The target is a volume per atom of 12.79 Å³ for RuSi (P2_13), within 0.02 Å³, and the setting to be found is the biaxial strain in the (001) plane. All runs use LDA in VASP 6.6.1. Runs are possible at 0, +1.2, +2.4 and +3.6 % and at no other setting.

Starting at +2.4 %, the calculation gives 13.08 Å³. So far the result is too high. It is known that stretching a crystal usually gives it more volume, and this points to 0 % as the next setting. That run gives 12.78 Å³.

With this result inside the tolerance, the search for 12.79 Å³ is complete after two runs. If one interpolates between the runs, the 12.79 Å³ mark would be hit at roughly +0.08 %.